Target: a density of 5.056 g/cm³, within 0.200 g/cm³, among 10 crystals that contain nitrogen. Each candidate is calculated in turn with PBE in Quantum ESPRESSO 7.5.

The candidates, with their known mean atomic mass:

| candidate | structure | mean atomic mass (u) |
|---|---|---|
| Zr2Hf3N5 | Immm | 78.8 |
| MgAuN | half-Heusler | 78.4 |
| Mg3ZnSi4N8 | P1 | 22.7 |
| In3Sb2N | I-4m2 | 100.3 |
| Mn3ZnN | Pm-3m | 48.8 |
| Sc5PN4 | I4/m | 31.2 |
| Hf3Si3N8 | P-6 | 52.3 |
| ZnSiN2 | R-3m | 30.4 |
| Cu2Hg2N | P4/mmm | 108.5 |
| Al2Ga2AsPN2 | Pm | 40.9 |

The choice is guided by earlier results for crystals that contain nitrogen: where the mean atomic mass is higher, the density is mostly higher as well.

First, Zr2Hf3N5 is calculated: 11.015 g/cm³. Too high, so we move to a lower mean atomic mass: Mg3ZnSi4N8, with 22.7 u, gives 3.492 g/cm³. A linear estimate from the last two results gives a mean atomic mass of about 34.4 u. The closest remaining candidate, Sc5PN4 at 31.2 u, yields 4.003 g/cm³. By a straight line through the two latest results, the target lies near a mean atomic mass of 48.7 u. Mn3ZnN, at 48.8 u, is nearest and gives 7.511 g/cm³. The last two results, joined by a straight line, point to a mean atomic mass of about 36.5 u. The nearest candidate left is Al2Ga2AsPN2 (40.9 u), which gives 4.113 g/cm³. Of the values computed in five runs, the one for Al2Ga2AsPN2 (4.113 g/cm³) came closest. By those results and the search rule, the wanted crystal should have a mean atomic mass between 40.9 u and 48.8 u. No untried candidate falls there, so the search ends without a result.